### Search among crystals that contain gallium for a target effective hole mass

Among 12 crystals that contain gallium, a crystal with an effective hole mass of 2.0 mₑ, within 0.1 mₑ, is sought. Calculations with PBEsol in the unnamed code are carried out for one candidate after another. The following table lists the candidates together with their band gap, taken from earlier calculations.

<table>
<tr><th>candidate</th><th>band gap (eV)</th></tr>
<tr><td>Sc2AlGaN4 (I-4)</td><td>2.71</td></tr>
<tr><td>GaIn5P6 (P3m1)</td><td>0.44</td></tr>
<tr><td>GaAlP2 (P3m1)</td><td>1.47</td></tr>
<tr><td>ScGaB2O6 (R-3)</td><td>4.48</td></tr>
<tr><td>GaAlAs2 (P3m1)</td><td>0.81</td></tr>
<tr><td>Ga4InP5 (R3m)</td><td>1.10</td></tr>
<tr><td>ScAlGa2O6 (C2/m)</td><td>1.81</td></tr>
<tr><td>Ga6SbAsP4 (C222)</td><td>0.73</td></tr>
<tr><td>La2ScGaO6 (C2/m)</td><td>4.06</td></tr>
<tr><td>ScGa3C3 (P6_3/mmc)</td><td>0.32</td></tr>
<tr><td>Ga4AsP3 (R3m)</td><td>1.22</td></tr>
<tr><td>Zn2GaPN4 (I-4)</td><td>2.43</td></tr>
</table>

In the earlier results for crystals that contain gallium, the effective hole mass was mostly larger for crystals whose band gap is larger. This trend guided the order in which candidates were examined. Ga4AsP3 is calculated first. An effective hole mass of 0.2 mₑ is obtained. With the result too low, ScGaB2O6 is taken next, as its band gap of 4.48 eV is larger. It gives 2.0 mₑ. A value of 2.0 mₑ is obtained for ScGaB2O6, which meets the target after two runs.